A maximum zone-centre phonon frequency without LO shift of 198 cm⁻¹, within 10 cm⁻¹, is to be found among 11 crystals of two elements. Calculations with CHGNet 0.3.0 in the chgnet package are carried out for one candidate at a time.

From earlier calculations, the mean nearest-neighbour distance is known for each of the candidates. The table below gives these values.

```
candidate    structure  mean nearest-neighbour distance (Å)
TaC          rock salt                                2.242
FeNi2           I4/mmm                                2.471
SiGe       zinc blende                                2.431
LuB2            P6/mmm                                2.119
AlAu2           I4/mmm                                2.693
Cu3Pd       Cu3Au type                                2.625
Mg3Cd       Cu3Au type                                3.147
SrB6             Pm-3m                                1.893
NbW               Cmmm                                2.805
TiS2            rutile                                2.415
MnSn2           I4/mcm                                2.787
```

Earlier results for crystals of two elements show that those with a larger mean nearest-neighbour distance mostly have a lower maximum zone-centre phonon frequency without LO shift. This is used to guide the choice of candidates.

For the first candidate, LuB2, the calculation gives 459 cm⁻¹. To lower the result, a crystal with a larger mean nearest-neighbour distance is required, and FeNi2, with 2.471 Å, is selected. It gives 201 cm⁻¹. This crystal meets the target of 198 cm⁻¹ within the tolerance and is thus the one that was sought. The search required two runs.